# Mean nearest-neighbour distance of RbMnSb (P4/nmm) as a function of biaxial strain in the (001) plane

The aim is to find the biaxial strain in the (001) plane at which RbMnSb (P4/nmm) has a mean nearest-neighbour distance of 3.0173 Å to within 0.0030 Å. Each run is a PBEsol calculation in VASP 6.6.1. Runs are restricted to -1.5, 0, +1.5 and +3 %, with no intermediate settings possible.

We start at 0 % and obtain 2.9996 Å. The current value is too low. It is known that stretching a crystal usually moves its atoms apart. Accordingly, +3 % comes next and yields 3.0399 Å. A straight line through the last two results puts the target near +1.3 %. We run the nearest available setting, +1.5 %, and get 3.0191 Å. The tolerance is met, and the search concludes.